A search for a target minimum direct gap of BaSn2PbO6 (Amm2) by adjusting the biaxial strain in the (001) plane

At which biaxial strain in the (001) plane does the minimum direct gap of BaSn2PbO6 (Amm2) come to 1.173 eV, within 0.020 eV? This is answered with calculations using vdW-DF-C09 in SIESTA. At settings other than -1.6, -0.8, 0, +0.8 and +1.6 %, no runs could be done.

At 0 %, the first calculation gives 1.104 eV. Too low so far, and with only one run the direction is not known. A second run at -0.8 % gives 1.179 eV.

This meets the target within the tolerance, which ended the search. An interpolation between the runs gives about -0.736 % as the setting for exactly 1.173 eV.